Among 14 crystals that contain arsenic, which one reaches a formation energy of -2.0214 eV/atom, within 0.0700 eV/atom? We calculate the formation energy with PBE in VASP, candidate by candidate. We already know the mean atomic mass of every candidate. It is listed below:

| candidate | structure | mean atomic mass (u) |
|---|---|---|
| KMg4AsO3 | P-6m2 | 29 |
| Co2PtAs2 | Ibam | 93 |
| Al3Ga2As3N2 | Cm | 47 |
| Y2AsTe2S | P-3m1 | 90 |
| MgVAsP | P-3m1 | 45 |
| Al3In2As3N8 | Pm | 40 |
| Na6MnAs4 | P6_3mc | 45 |
| Al3GaB2AsP5 | Cm | 34 |
| Au4SbAs | P4mm | 164 |
| AlAsO4 | P3_221 | 28 |
| Mg2CdAs2 | P-4m2 | 62 |
| Zn4Cu4AsP3 | P-43m | 57 |
| Al4Sb3As | Amm2 | 69 |
| GaInAs2 | R3m | 84 |

We know something from earlier results. In crystals that contain arsenic, the formation energy is mostly higher when the mean atomic mass is higher. The search uses this. Starting with Mg2CdAs2, we obtain -0.3619 eV/atom. We are above the target. We pick a crystal with a lower mean atomic mass. That is AlAsO4, with 28 u, and it gives -1.9837 eV/atom. This is the crystal we wanted. No further candidates are needed.